**Finding a crystal with a set electron affinity among single layers**

Which of 15 single layers has an electron affinity of 5.36 eV, within 0.10 eV? The search answers this by calculating one candidate at a time with LDA in VASP 6.6.1. The crystal structures had been relaxed with PBE before these calculations. Earlier calculations give the band gap for every candidate. They are listed below.

| candidate | band gap (eV) |
|---|---|
| SrCdBr4 | 2.958 |
| SrCaCd2Br8 | 3.034 |
| Sr3CaCd4Br16 | 2.998 |
| Sc2SnTe4 | 0.576 |
| Mo2SeS3 | 1.615 |
| NbInS4 | 0.172 |
| MgSn2O3 | 2.035 |
| ZnHgCl4 | 2.351 |
| ZnHgI4 | 1.867 |
| Hf3SeS5 | 0.931 |
| ZnSn2O3 | 1.909 |
| CaCdBr4 | 3.100 |
| MoO3 | 1.852 |
| MgSnI6 | 0.955 |
| SnBi2Te4 | 0.662 |

The choice of candidates is guided by earlier results. For single layers, those with a larger band gap mostly have a smaller electron affinity.

The first run is for NbInS4. It gives 6.14 eV. This result is too high. A crystal with a larger band gap is therefore next. This is Hf3SeS5, with a band gap of 0.931 eV. It gives 5.38 eV. The target of 5.36 eV is reached within the tolerance. This crystal is the answer, found after two runs.